We look for a crystal among 11 crystals that contain niobium with a formation energy of -0.7870 eV/atom, to within 0.0600 eV/atom. Each candidate is calculated separately, using r2SCAN+D3(BJ) in VASP 6.6.1.

The table below lists the volume per atom of every candidate, as known from earlier calculations.

| candidate | volume per atom (Å³) |
|---|---|
| Nb2W2Te3Se5 (Pm) | 23.19 |
| NbW3S8 (Pm) | 18.53 |
| NbW2MoS8 (P3m1) | 18.24 |
| NbW3Te5Se3 (Pm) | 24.08 |
| NbWSe4 (C2/m) | 21.24 |
| NbH5 (I4/m) | 5.92 |
| Nb2W2Se7S (P3m1) | 20.90 |
| NbMoSe4 (Cm) | 20.98 |
| TiNbS4 (P-3m1) | 19.07 |
| NbW3SeS7 (P3m1) | 18.58 |
| NbSi2Bi (P6_3mc) | 26.32 |

Earlier results for crystals that contain niobium show that those with a larger volume per atom mostly have a higher formation energy. This guides which candidate to try next. Our first calculation, for NbW3S8, gives a formation energy of -0.8789 eV/atom. That is too low, so the next candidate has a larger volume per atom: TiNbS4, with 19.07 Å³. It gives -1.4119 eV/atom. The result for TiNbS4 does not follow the rule of thumb and moves away from the target. We keep in mind that the volume per atom is not the only factor and go on. Since the value is too low, we pick NbW3Te5Se3, whose volume per atom is larger at 24.08 Å³. The calculation gives -0.3570 eV/atom. Drawing a straight line through the last two results, we expect the target near a volume per atom of 22.04 Å³. The closest remaining candidate is NbWSe4 at 21.24 Å³, which gives -0.7907 eV/atom. This crystal therefore meets the target of -0.7870 eV/atom, and the search is complete after four runs.